Using PBE+D3(BJ) in GPAW 26.7.0, I looked for the thickness of a film with (110) faces that brings the band gap of SiS2 (I-42d) to 2.372 eV, to within 0.005 eV. The structures used here come from an earlier relaxation with LDA, not with the method used for these values. I should say that runs are possible at 5.7, 9.5, 13.3 and 17.1 Å and at nothing in between.

The first setting tried was 9.5 Å, and it gave 2.357 eV. This is below the target, but a single run doesn't show which way to move. A second run at 17.1 Å gave 2.370 eV. That meets the target within the tolerance, so there was no need to go further. In all, the search used two runs.